This section follows a search for the share of Mn replaced by Fe at which the lattice parameter c of MnCoP (Pnma) equals 6.513 Å within 0.007 Å, using PBEsol in VASP. We cannot choose the setting freely, because runs are possible only at 0, 25, 50, 75 and 100 %.

The first run, at 75 %, gives 6.487 Å.

That is too low, and a single run does not show which way to move, so a second run follows at 100 %. It gives 6.457 Å.

A straight line through the last two runs reaches the target at about 53 %. The nearest setting available is 50 %, which gives 6.516 Å.

Since this lies within the tolerance, no further runs are needed. In total the search took three runs.